**The biaxial strain in the (0001) plane at which WN (P6_3/mmc) reaches a target volume per atom**

We want to find the biaxial strain in the (0001) plane at which the volume per atom of WN (P6_3/mmc) reaches 9.971 Å³, within 0.040 Å³. To answer this, we run calculations with PBE in CP2K 2026.2. Our runs are limited to the settings -3, -1.5, 0, +1.5 and +3 %.

The search starts at +3 %, where the result is 10.609 Å³. So far the result is too high. We know that stretching a crystal usually gives it more volume. This points to +1.5 %, which yields 10.391 Å³. The last two runs suggest, by a straight line, that the target lies at about -1.4 %. We therefore run at -1.5 %, the closest available choice, and get 9.948 Å³. Since the value is within the tolerance, the search ends.